### Screening of crystals that contain tungsten by longitudinal speed of sound

Sought: a crystal among 10 crystals that contain tungsten whose longitudinal speed of sound is 5.77 km/s, within 0.10 km/s. The longitudinal speed of sound is obtained with PET-OMat-S in UPET, for one candidate at a time. Listed below, for each candidate, is the mean nearest-neighbour distance as obtained in earlier calculations.

| candidate | structure | mean nearest-neighbour distance (Å) |
|---|---|---|
| Co6W | I4/mmm | 2.48 |
| VWN2 | Pmma | 2.13 |
| Cr3Al2WC2 | P3m1 | 2.16 |
| K2WSnO6 | P4/mmm | 2.14 |
| AgPtW2 | Pmm2 | 2.75 |
| WSiC2 | R3m | 1.94 |
| AlIrWMo | Pmmm | 2.65 |
| TaW2MoC4 | Amm2 | 2.21 |
| V2ReW | Heusler | 2.65 |
| Ta3W | P4/mmm | 2.84 |

Earlier results for crystals that contain tungsten show that those with a larger mean nearest-neighbour distance mostly have a lower longitudinal speed of sound. This was used to guide the choice of candidates. For the first candidate, AgPtW2, a value of 4.25 km/s is found. Since the value is too low, a candidate with a smaller mean nearest-neighbour distance is chosen. TaW2MoC4 (2.21 Å) gives 6.94 km/s. A straight line through the last two results puts the target at a mean nearest-neighbour distance of about 2.44 Å. Of the remaining candidates, Co6W comes closest (2.48 Å), and it gives 5.52 km/s. Outcome of the search: no match found. The interval from 2.21 Å to 2.48 Å in mean nearest-neighbour distance was pointed to by the data and by the selection rule, and no untried candidate is located there. The closest value, 5.52 km/s, belongs to Co6W.